The search is for a crystal among 11 crystals of space group P4/nmm whose maximum zone-centre phonon frequency without LO shift is 141.46 cm⁻¹ within 9.00 cm⁻¹. Calculations with PET-MAD-S 1.6 in UPET 0.3.1 are done for one candidate at a time.

Earlier calculations provide bulk modulus for all candidates, as summarised below.

```
candidate  bulk modulus (GPa)
TiRuGe                    151
ZrAuPb2                    62
VAlN                      170
RbAgS                      29
WSiGe                     187
HfSiSe                     84
SrCdSbF                    48
TaRuGe                    179
NaAgSe                     38
ThCu2Ge2                  112
SrAgSeCl                   42
```

Since earlier results for crystals of space group P4/nmm show that a higher maximum zone-centre phonon frequency without LO shift is mostly found together with a higher bulk modulus, the candidates were chosen accordingly.

For ThCu2Ge2, taken as the first candidate, 253.13 cm⁻¹ is obtained. This is too high, so a crystal with a lower bulk modulus is taken next: ZrAuPb2, with a bulk modulus of 62 GPa. It gives 135.24 cm⁻¹. This is therefore the crystal that was being looked for, with the target of 141.46 cm⁻¹ met within tolerance.